LiNiO2 (R-3m): locating a target volume per atom as a function of biaxial strain in the (0001) plane

The biaxial strain in the (0001) plane required for the volume per atom of LiNiO2 (R-3m) to reach 8.36 Å³, within a tolerance of 0.02 Å³, is located by a series of PBEsol runs in VASP. No settings other than 0, +1.2, +2.4 and +3.6 % were available for the calculations.

A value of 8.25 Å³ results from the initial calculation at 0 %. The value obtained so far was too low. Since stretching a crystal usually gives it more volume, the search was moved to +1.2 %, where 8.37 Å³ was obtained. The result falls within the tolerance, and the search was terminated at this point. Interpolation between the runs places a value of exactly 8.36 Å³ at about +1.10 %.